At which biaxial strain in the (10-10) plane does the volume per atom of YScO3 (P6_3/mmc) reach 14.025 Å³, within 0.030 Å³? This is answered with PBE calculations in Quantum ESPRESSO 7.5. The accessible settings are limited to -1.2, 0, +1.2 and +2.4 %, and no intermediate values can be run.

The first run, at 0 %, gives 13.689 Å³.
Physically, stretching a crystal usually gives it more volume. The value so far being too low, the next run uses +2.4 % and produces 14.046 Å³.
This is within the tolerance of the target, and the search ends.
For exactly 14.025 Å³, interpolation between runs gives about +2.26 %.